**Finding the biaxial strain in the (0001) plane that gives InAlN2 (P3m1) a chosen minimum direct gap**

We seek the biaxial strain in the (0001) plane at which InAlN2 (P3m1) has a minimum direct gap of 1.921 eV, within 0.006 eV. The calculations use GLLB-SC in GPAW 26.7.0. The crystal structures were relaxed beforehand with PBE. The search is limited to the settings -2, -1, 0, +1 and +2 %.

The search begins at 0 %. This gives 1.881 eV. Too low. A single run cannot show the direction. The next run is at -1 %. It yields 1.836 eV.

From the last two runs, a straight line gives about +0.9 %. We take +1 %, the nearest setting. It returns 1.918 eV. The target of 1.921 eV is met within the tolerance. The search stops here.